Calculations with r2SCAN50 in VASP are made for one candidate after another, to find which of 9 crystals that contain sulfur has a band gap of 4.188 eV within 0.040 eV. Before these calculations, the structures were relaxed with PBEsol, which is not the method used here. The following table lists the mean atomic mass of each candidate, which is already known.

| candidate | mean atomic mass (u) |
|---|---|
| ZnAg2SnS4 (I-4) | 66.0 |
| Al3InS4 (Pm) | 40.5 |
| ZnAg2SnS4 (I-42m) | 66.0 |
| ZnAg2SnS4 (Aem2) | 66.0 |
| AlInS2 (Pmn2_1) | 51.5 |
| AlIn3S4 (Pm) | 62.5 |
| ZnAg2SnS4 (Ama2) | 66.0 |
| InS (Pnnm) | 73.4 |
| AlS (Pnnm) | 29.5 |

For crystals that contain sulfur, previous results indicate that the band gap is mostly smaller where the mean atomic mass is higher. Candidates are chosen accordingly. Starting with AlInS2, the result is 4.621 eV. The value lies above the target. The next candidate has a higher mean atomic mass: ZnAg2SnS4 (I-4), at 66.0 u, which gives 4.214 eV. The crystal therefore meets the requirement, and the search stops after two runs.